The density across crystals that contain tantalum and the search for a target value

Using CHGNet 0.3.0 in the chgnet package, we calculate the density of 13 crystals that contain tantalum one by one until a value of 9.3 g/cm³, within 0.2 g/cm³, is found. The mean atomic mass of each candidate is already known and is listed below.

| candidate | structure | mean atomic mass (u) |
|---|---|---|
| Ca2Ta2O7 | Fd-3m | 50 |
| LaTaN2F2 | Cmc2_1 | 64 |
| LiTaO3 | R-3c | 47 |
| CaTa2O6 | P4_2/mnm | 55 |
| Na2TaOsO6 | R-3 | 51 |
| TaGe | Cmmm | 127 |
| LuTaO4 | P2/c | 70 |
| TaVO4 | Cmmm | 49 |
| TaW6 | C2/m | 183 |
| Ta2NbVO10 | Pm | 48 |
| TaCo3 | Cu3Au type | 89 |
| LaTaO4 | P-4m2 | 64 |
| TaWO5 | Amm2 | 64 |

Among crystals that contain tantalum, a higher mean atomic mass has mostly gone together with a higher density in earlier results, and the choice of candidates is guided by this. A first calculation for LaTaN2F2 yields 7.0 g/cm³. This is too low, so a crystal with a higher mean atomic mass comes next: TaCo3, whose mean atomic mass is 89 u. It gives 12.3 g/cm³. A linear estimate from the last two results places the target near a mean atomic mass of 75 u. The closest remaining candidate is LuTaO4 (70 u), which yields 9.2 g/cm³. With this result, the crystal sought has been found, after three runs in total.